Finding the biaxial strain in the (001) plane that gives ZrTiSiGe (Pm) a wanted density

The aim is to find the biaxial strain in the (001) plane at which ZrTiSiGe (Pm) has a density of 6.00 g/cm³, to within 0.01 g/cm³. Runs are made with PBEsol in GPAW. The calculations are limited to -1.5, -0.75, 0, +0.75 and +1.5 %, and no other settings are possible.

A first calculation at +1.5 % gives 5.93 g/cm³.

So far the result is too low. From physics we know that stretching a crystal usually lowers its density. Following that, the next run is at +0.75 %, which gives 5.98 g/cm³.

The direction was right but the step too small. A run at 0 % gives 6.03 g/cm³.

Since 0 % and +0.75 % are adjacent settings and the target 6.00 g/cm³ lies between their results, the search cannot go further. Neither result is within the tolerance. The closer is +0.75 %, giving 5.98 g/cm³. A linear estimate between the two places the target at roughly +0.45 %.

Below is the full list of runs, in the same order as they were made.

| strain (%) | density (g/cm³) |
|---|---|
| 1.5 | 5.93 |
| 0.75 | 5.98 |
| 0 | 6.03 |